Search over biaxial strain in its plane for a target work function of Ta4MoS10 (single layer)

Wanted is the biaxial strain in its plane at which the work function of Ta4MoS10 (single layer) comes to 5.859 eV, give or take 0.005 eV. The answer comes from calculations with PBE in VASP 6.6.1. Runs are possible only at 0, +0.8, +1.6 and +3.2 %.

A first calculation at +1.6 % yields 5.908 eV. The result is too high, and one run cannot show the direction. So the next run is at +3.2 %, which gives 5.952 eV.

By a straight line through the last two results, the target lies at about -0.18 %. The nearest setting available is 0 %. There the result is 5.859 eV. This meets the target of 5.859 eV. The search took three runs.